Crystals of three elements: selection by mean nearest-neighbour distance

Which of 10 crystals of three elements has a mean nearest-neighbour distance of 1.930 Å, within 0.030 Å? Candidates are calculated one by one with PET-OMAD-S in UPET 0.3.1.

Candidates with their known mean atomic mass:

```
candidate,structure,mean atomic mass (u)
TaNbC2,P-6,74.47
TaNbMo2,P2/m,116.44
BaSrO2,P-3m1,64.24
Al3InN4,Cm,31.47
Zr3Hf2O10,I4/mmm,52.71
La2PSe,P4/mmm,96.94
Al2NiCu,R3m,44.05
HfSiO4,I4_1/a,45.10
WPbO4,I4_1/a,75.84
ZrCu2P2,P-3m1,56.05
```

Earlier results for crystals of three elements show that a higher mean atomic mass mostly comes with a larger mean nearest-neighbour distance. This guides the choice of candidate.

Run 1, BaSrO2: 2.628 Å. Result too high. Next candidate Al3InN4, mean atomic mass 31.47 u, lower than before. Result 1.922 Å. This crystal is the one the search was looking for.